# Which of the crystals of space group P3m1 that contain nitrogen has the wanted band gap

The task is to find which of 14 crystals of space group P3m1 that contain nitrogen has a band gap of 0.7 eV, within 0.1 eV. The band gap is calculated for one candidate at a time, with r2SCAN in VASP. The following table gives the mean nearest-neighbour distance of every candidate, as found in earlier calculations.

| candidate | mean nearest-neighbour distance (Å) |
|---|---|
| NbVN2 | 1.91 |
| Al2GaInN4 | 1.93 |
| Al3Ga2In3N8 | 1.96 |
| Sc5BN6 | 1.97 |
| YAlN2 | 1.98 |
| In6As3P2N | 2.49 |
| Hf4TiNbN6 | 2.22 |
| GaAl3N4 | 1.90 |
| HfNb2Mo3N6 | 2.20 |
| ZrTi2CN2 | 2.17 |
| ScAl2N3 | 1.92 |
| Sc3In4BN8 | 2.02 |
| Ta3Nb5N8 | 2.23 |
| YGaBN3 | 1.82 |

To decide which candidate to try, we rely on earlier results for crystals of space group P3m1 that contain nitrogen, in which those with a larger mean nearest-neighbour distance mostly have a smaller band gap. Beginning with ScAl2N3, we find a band gap of 3.4 eV. That is too high, so the next candidate should have a larger mean nearest-neighbour distance: Ta3Nb5N8, with 2.23 Å, which gives 0.0 eV. The linear estimate from the last two results is a mean nearest-neighbour distance of roughly 2.17 Å. Among those left, ZrTi2CN2, at 2.17 Å, is nearest, and its calculation gives 0.0 eV. The value is too low. A smaller mean nearest-neighbour distance should help, so we take Sc3In4BN8, whose mean nearest-neighbour distance is 2.02 Å, and obtain 0.7 eV. We have therefore found the crystal in question and can stop here.